Formation energy across crystals of space group Pmm2: looking for a match to the target

Among 13 crystals of space group Pmm2, the task is to find one with a formation energy of -1.4429 eV/atom, within 0.0600 eV/atom. Candidates were run with r2SCAN in VASP 6.6.1, one by one. Previous calculations already provide the mean nearest-neighbour distance for all candidates. They are collected in the table.

| candidate | mean nearest-neighbour distance (Å) |
|---|---|
| Ag12Sn3Sb | 2.949 |
| Ta5WN6 | 2.214 |
| TiVN2 | 2.082 |
| ZnCdSnO3 | 2.020 |
| NiRu3 | 2.580 |
| AgPt2IrMo4 | 2.740 |
| TaGeSnC | 2.249 |
| ZrSiGe2O6 | 1.850 |
| TaNbCN | 2.242 |
| SnPb3Se4 | 2.941 |
| GaIn3Sb2As2 | 2.655 |
| Pd8SiGe3 | 2.502 |
| GaBSbAs | 2.294 |

Earlier data on crystals of space group Pmm2 point the way here. Those with a larger mean nearest-neighbour distance mostly show a higher formation energy. The search begins with ZrSiGe2O6, which gives -2.1979 eV/atom. Since the value is too low, the next candidate should have a larger mean nearest-neighbour distance. That is Ta5WN6, at 2.214 Å, and it yields -1.1615 eV/atom. A straight-line estimate through the last two results lands at a mean nearest-neighbour distance of about 2.115 Å. Since TiVN2, at 2.082 Å, is closest among the rest, it was run next and gave -1.4520 eV/atom. The search is finished: this is the crystal that was sought, found after three runs.